We search 12 crystals that contain titanium for a density of states near the Fermi level of 0.246 states/eV per atom, within 0.020 states/eV per atom. Each candidate is calculated in turn with PBE in VASP 6.6.1.

The table below lists the volume per atom of each candidate from earlier calculations.

```
candidate,volume per atom (Å³)
LaTiRu2O6 (R3),12.0
Ti3CN2 (P-3m1),9.8
TiNbAl2Co4 (P4/mmm),12.8
Ti4MoC5 (R-3m),10.2
TiW7 (P-4m2),16.4
BaTiAl4Au4 (P4mm),20.6
Ti2AlRh (P4/mmm),15.6
Ti3CoPd2Ge3 (Amm2),15.2
TiSiSnC (P3m1),18.0
TiIn (P4/mmm),19.3
TiSi (R-3m),15.1
La2TiMnO6 (P4/mmm),12.1
```

Earlier results for crystals that contain titanium show that those with a larger volume per atom mostly have a higher density of states near the Fermi level. This guides the choice.

We start with TiW7, which gives 0.680 states/eV per atom.

To bring the value down, a crystal with a smaller volume per atom is chosen. This is Ti4MoC5 (10.2 Å³), which gives 0.257 states/eV per atom.

This crystal is the one that was looked for.